This section describes a search for the biaxial strain in the (001) plane that brings the band gap of Zr2SiGeO8 (I-4) to 4.09 eV, within a tolerance of 0.01 eV. All runs used PBE in CP2K 2026.2. The setting can take only the values -3, -2, -1 and 0 %, and no other values were available for the calculations.

We started at 0 %, which gives 3.89 eV. Because the first run was made at an extreme setting and its value came out too low, the search can move in one direction only. With -1 %, the result is 3.99 eV. A straight line through the last two runs reaches the target at about -2.0 %. The nearest available setting is -2 %, which gives 4.09 eV. The result falls within the tolerance, which completes the search after three runs.